## Searching among crystals of space group Cc for a prescribed band gap

We search 10 crystals of space group Cc for one with a band gap of 2.10 eV to within 0.10 eV, computing each candidate in turn with r2SCAN in the unnamed code. Earlier calculations give the formation energy of each candidate:

| candidate | formation energy (eV/atom) |
|---|---|
| Ca2MgTe3 | −1.43 |
| AlGaTeS2 | −0.88 |
| Hf3Ge3N8 | −0.89 |
| GaInTeS2 | −0.69 |
| AlGaInAs3 | −0.48 |
| MgZn3Se4 | −0.99 |
| CdSnAsP | −0.19 |
| YPd3I2N2 | −0.27 |
| Cd3Se2S | −0.78 |
| CdAg2SnTe3S | −0.30 |

Prior data on crystals of space group Cc link a higher formation energy with a smaller band gap in most cases. This relation directs the search.

The search begins with Cd3Se2S. Its calculated band gap is 1.18 eV. To raise the result, the search moves to a lower formation energy with MgZn3Se4 (−0.99 eV/atom), which gives 2.16 eV. No further candidates need to be examined, since this crystal meets the tolerance.